## VS2 (CdI2 type): adjusting biaxial strain in the (0001) plane to reach a set maximum zone-centre phonon frequency without LO shift

The question was at which biaxial strain in the (0001) plane the maximum zone-centre phonon frequency without LO shift of VS2 (CdI2 type) reaches 435.2 cm⁻¹, within 2.0 cm⁻¹. We answered it with PBE+D3(BJ) calculations in GPAW 26.7.0. The possible settings were 0, +1.2, +2.4 and +3.6 %, and runs were restricted to these.

Starting at 0 %, we obtained 447.9 cm⁻¹.

After the first run at the end of the range gave too high a value, the only settings left were on one side of it. We ran +1.2 % next. The result was 436.4 cm⁻¹.

This was close enough to 435.2 cm⁻¹, which ended the search after two runs.